The band gap of HfO2 (fluorite) is to be brought to 3.79 eV, within 0.01 eV, by choosing the pressure. Calculations use PBE in the unnamed plane-wave code. Only the settings -2, -1, 0, 0.9, 2.1, 4.5, 9, 15, 22.5 and 30 GPa are available for calculation.

The first run, at 9 GPa, gives 3.83 eV. The value is too high. The direction is not yet known, so a further run is made at 2.1 GPa. It yields 3.77 eV. The last two runs, joined by a straight line, point to about 4.40 GPa. The closest available setting, 4.5 GPa, gives 3.79 eV. This is within the tolerance. The search is complete.